We have 12 films with (11-20) faces that contain tellurium and want the one whose electron affinity is 3.304 eV, within 0.040 eV. Each candidate gets its own LDA calculation in GPAW, one after another. The geometries used here come from an earlier relaxation with PBEsol.

Here is the band gap for each candidate, taken from earlier calculations:

| candidate | crystal structure | film | band gap (eV) |
|---|---|---|---|
| GeTe(11-20) | R3m | 4.2 Å | 0.5 |
| MgCdTeS(11-20) | P3m1 | 8.6 Å | 1.8 |
| MnTe(11-20) | wurtzite | 4.4 Å | 0.3 |
| MgCdTe2(11-20) | P3m1 | 4.6 Å | 2.7 |
| Al2TeC(11-20) | R3m | 7.3 Å | 0.8 |
| AlAuTe2(11-20) | P3m1 | 4.4 Å | 1.9 |
| LiInTe2(11-20) | P3m1 | 4.5 Å | 2.0 |
| TlBiTeSe(11-20) | R3m | 8.7 Å | 0.7 |
| Zn2TeSe(11-20) | P3m1 | 4.1 Å | 2.9 |
| Zn2HgTe3(11-20) | P3m1 | 8.8 Å | 1.2 |
| GeSnTe2(11-20) | C2/m | 8.6 Å | 0.4 |
| ZnTe(11-20) | wurtzite | 10.7 Å | 1.8 |

What guides the choice is a trend in earlier results for films with (11-20) faces that contain tellurium: where the band gap is larger, the electron affinity is mostly smaller.

We start with GeTe(11-20), and its electron affinity comes out as 4.056 eV.

We're above the target, so we pick AlAuTe2(11-20), whose band gap of 1.9 eV is larger. That gives 3.551 eV.

The linear estimate from the last two results is a band gap of about 2.6 eV. Of those left, MgCdTe2(11-20) is nearest, with 2.7 eV, and it comes out at 3.295 eV.

MgCdTe2(11-20) comes out at 3.295 eV, which meets the target, and the search ends after three runs.